### Which of the crystals of space group I-42m has the wanted density?

Out of 8 crystals of space group I-42m, which one has a density of 2.38 g/cm³ (within 0.10 g/cm³)? To find out, we calculated the density for the candidates one after the other, using PBEsol in the unnamed plane-wave code. We already have the mean atomic mass for all candidates. It is given in the following table.

| candidate | mean atomic mass (u) |
|---|---|
| MgGa2SiN4 | 30.98 |
| ZnAg2SnS4 | 66.01 |
| ZnAl2Se4 | 62.18 |
| SrCaTi2O6 | 31.94 |
| ZnCu2PbSe4 | 89.44 |
| Mg2AlAgS4 | 38.96 |
| BeAl2SiP4 | 26.87 |
| Zn2GaAgTe4 | 102.34 |

Among crystals of space group I-42m, earlier results show that a higher density is mostly found where the mean atomic mass is higher. This guided our choice. For ZnAg2SnS4, our first candidate, we get a density of 4.93 g/cm³. The result is too high. BeAl2SiP4, with a mean atomic mass of 26.87 u, is a candidate with a lower mean atomic mass, and it gives 2.42 g/cm³. This matches 2.38 g/cm³ within the tolerance, so the search is over.